## Matching a required bulk modulus within a set of crystals that contain tellurium

The task was to find which of 10 crystals that contain tellurium has a bulk modulus of 63 GPa, within 2 GPa. The bulk modulus was calculated for one candidate at a time with PET-OMAD-S in UPET 0.3.1.

From earlier calculations, the mean nearest-neighbour distance was available for every candidate:

| candidate | mean nearest-neighbour distance (Å) |
|---|---|
| RbInTe2 (I4/mcm) | 3.0383 |
| Zn7CdTeSe3S4 (Pm) | 2.3833 |
| BeCd2TeSe2 (P3m1) | 2.4568 |
| GePbTeSe (R3m) | 2.9181 |
| Zn4TeSeS2 (I-42m) | 2.3935 |
| RhTe (wurtzite) | 2.5272 |
| K2Li2TeS (Imma) | 2.8194 |
| InMo3Te3 (P6_3/m) | 2.8336 |
| Pd4Te5Se3 (R3) | 2.6444 |
| ZnCd4HgTe4Se2 (P3m1) | 2.6944 |

Among crystals that contain tellurium, earlier data showed mean nearest-neighbour distance and bulk modulus mostly moving in opposite directions: a larger mean nearest-neighbour distance usually meant a lower bulk modulus. Candidates were picked accordingly. RbInTe2 was calculated first. Its bulk modulus came out at 14 GPa. Since the value fell short of the target, BeCd2TeSe2 was chosen for its smaller mean nearest-neighbour distance of 2.4568 Å. The result was 53 GPa. Too low. The next candidate, Zn7CdTeSe3S4, had a smaller mean nearest-neighbour distance (2.3833 Å) and gave 64 GPa. This crystal fulfilled the target, 63 GPa, and the search ended after three runs.